## The longitudinal speed of sound of crystals that contain iron: selecting a candidate with a desired value

Among 15 crystals that contain iron, a crystal is sought with a longitudinal speed of sound of 6.457 km/s, within a tolerance of 0.070 km/s. The longitudinal speed of sound of each candidate is calculated in turn with MACE-MPA-0, using MACE. Previous calculations supply the following values of the mean nearest-neighbour distance for the candidates.

| candidate | structure | mean nearest-neighbour distance (Å) |
|---|---|---|
| AlFe2Cu | Pmmm | 2.51 |
| MnFePt | Fmm2 | 2.64 |
| Ti2MnAl2FeNi2 | P-4m2 | 2.52 |
| FeCo2Ni | Cmmm | 2.50 |
| Fe2Ni3Pt3 | P-4m2 | 2.61 |
| FeNiPt2 | Pmmm | 2.66 |
| FeSeS | Pmn2_1 | 2.27 |
| Fe3Co2Cu7 | P-4m2 | 2.51 |
| FeCu | I4_1/amd | 2.55 |
| FeCo2Ni4Cu | Pmm2 | 2.49 |
| FeCo2Ni4Pd | P-4m2 | 2.51 |
| Mg3FeS8 | R-3 | 2.25 |
| Fe9CoPd2 | P4/mmm | 2.52 |
| FeCo2Ni | Pmm2 | 2.49 |
| MnFeNiPd | Pmmm | 2.63 |

In earlier results for crystals that contain iron, the mean nearest-neighbour distance and the longitudinal speed of sound mostly move in opposite directions, those with a larger mean nearest-neighbour distance having a lower longitudinal speed of sound. This serves as a guide to the choice.

The search begins with MnFePt, whose longitudinal speed of sound is calculated to be 4.225 km/s. The result lies below the target. A candidate with a smaller mean nearest-neighbour distance is therefore selected, namely Mg3FeS8, at 2.25 Å, and its calculation yields 6.441 km/s. With this value, the crystal meets the target of 6.457 km/s and the search is complete after two runs.